At which biaxial strain in the (001) plane does the density of Ga3Fe (P4_2/mnm) reach 7.44 g/cm³, within 0.01 g/cm³? Calculations with PET-OMAD-S+D3(BJ) in UPET 0.3.1 answer this. We can run at -1, 0, +1 and +2 % and at no other setting.

The run at 0 % comes first and gives 7.38 g/cm³. With the value too low and given that stretching a crystal usually lowers its density, the search continues at -1 %: 7.45 g/cm³. The target, 7.44 g/cm³, is met within tolerance, and the search ends.